**Finding a target bulk modulus among crystals that contain silicon**

We have 11 crystals that contain silicon. We want one whose bulk modulus is 39.57 GPa, give or take 1.00 GPa. The bulk modulus comes from r2SCAN+D3(BJ) calculations in VASP, one crystal after another. From earlier calculations, the volume per atom of each candidate is known:

```
candidate	volume per atom (Å³)
Si3GeS8 (I-42m)	21.061
SiTeS (Ima2)	30.393
SiSe2 (CdI2 type)	21.475
SiBiTe3 (P-31m)	33.660
Sr2Si (antifluorite)	36.420
ZrSiS4 (P2/m)	20.497
SiGeS4 (I4_1/a)	21.420
SiC (zinc blende)	10.226
Si2Te3S (P1)	33.019
SiGe3S8 (I-42m)	21.757
Si4TeS7 (P1)	26.087
```

Earlier results for crystals that contain silicon give a useful rule. A larger volume per atom mostly comes with a lower bulk modulus. So the volume per atom guides the choice. The search begins with Si3GeS8, which gives 36.41 GPa. The result is below the target. Next: a crystal with a smaller volume per atom, namely ZrSiS4 (20.497 Å³). Result: 39.69 GPa. So the search ends with this crystal, close enough to 39.57 GPa.